AlBP2 (P-4m2): pressure required for a specified band gap

Calculations with PBE+D3(BJ) in CP2K are used to find the pressure at which AlBP2 (P-4m2) has a band gap of 0.441 eV, within 0.030 eV. Calculations can be performed at 0, 5, 10 and 15 GPa only.

At 5 GPa, the first run yields 0.509 eV. The value is above the target, and the direction is not yet known. A second run is made at 15 GPa, giving 0.224 eV. The target falls between the runs at 5 GPa and 15 GPa. The next run, at 10 GPa, yields 0.363 eV. Between 5 GPa and 10 GPa the result passes the target of 0.441 eV, but both values stay outside the tolerance and no further setting is available. The best result is 0.509 eV, at 5 GPa. A straight line through the two results reaches the target at about 7.3 GPa.